Among 11 crystals of space group P4/mmm, I searched for an elastic constant C12 of 17 GPa within 4 GPa, running PET-MAD-S 1.6 in UPET 0.3.1 for one candidate at a time. Earlier calculations give the following formation energies for the candidates:

| candidate | formation energy (eV/atom) |
|---|---|
| Li4PbSe2I2 | -1.19 |
| CsWN2F | -0.78 |
| Cs2LiInI6 | -1.36 |
| Cs4WSnCl12 | -1.71 |
| CaPb3Se2S2 | -1.10 |
| LaSnPb2 | -0.58 |
| LaIn2Sn | -0.62 |
| TiNbRu2 | -0.55 |
| CdSnTeS | -0.36 |
| AlSnS2F | -1.48 |
| CsSnICl2 | -1.49 |

The choice is guided by earlier results for crystals of space group P4/mmm, where a higher formation energy mostly came with a higher elastic constant C12. First candidate: CdSnTeS, with an elastic constant C12 of 45 GPa. Too high. Moving to a lower formation energy, I ran LaIn2Sn (formation energy -0.62 eV/atom) and got 35 GPa. Linear estimate from the last two points: formation energy about -1.09 eV/atom. Nearest candidate left: CaPb3Se2S2 at -1.10 eV/atom. Result: 19 GPa. This crystal meets the target within the tolerance. Total: three runs.